This part concerns AlGaBN3 (P3m1). Using PBEsol calculations in ABINIT, I search for the pressure at which its minimum direct gap is 3.376 eV, give or take 0.010 eV. Runs are possible only at 0, 2.5, 5, 7.5 and 10 GPa, so the answer has to come from these settings.

I started at 2.5 GPa, which gives 3.312 eV. The value is below the target, and with a single point I cannot tell which way to move. I tried 7.5 GPa next and got 3.436 eV. From a straight line through the two most recent points, the target should be near 5.1 GPa. Running at 5 GPa, the closest available setting, gives 3.376 eV. This result lies within the tolerance, and I ended the search at this point.